# Finding a crystal with a given elastic constant C11 among crystals that contain germanium

This section searches 11 crystals that contain germanium for one with an elastic constant C11 of 334.2 GPa, to within 10.0 GPa. Candidates are calculated one at a time with PET-OMat-S in UPET 0.3.1.

For each candidate, the mean nearest-neighbour distance is already known from earlier calculations. These values are listed below.

| candidate | structure | mean nearest-neighbour distance (Å) |
|---|---|---|
| Ge4SnSe3S2 | R-3m | 2.797 |
| Ir4Si3Ge | R3 | 2.479 |
| MnCoRhGe | F-43m | 2.567 |
| Ba2Pd4Ge3P | P4mm | 2.756 |
| FeCo3Si3Ge | R3 | 2.316 |
| Ge3Sb4 | P6_3/m | 2.745 |
| Rh3Ge | Cu3Au type | 2.717 |
| Pt4SiGe | P-6m2 | 2.545 |
| Si4Ge7Sn3 | R3m | 2.485 |
| Ca2Hg3Ge | R-3m | 3.137 |
| GePb4C3 | P-4m2 | 2.401 |

Earlier results for crystals that contain germanium indicate that a larger mean nearest-neighbour distance mostly goes together with a lower elastic constant C11. The choice of candidates was based on this. Starting with MnCoRhGe, the calculated elastic constant C11 is 231.6 GPa. This is too low, so a crystal with a smaller mean nearest-neighbour distance is tried next: FeCo3Si3Ge, whose mean nearest-neighbour distance is 2.316 Å. It gives 330.9 GPa. Since this lies within the tolerance, the crystal in question is the one sought, and the search stops after two runs.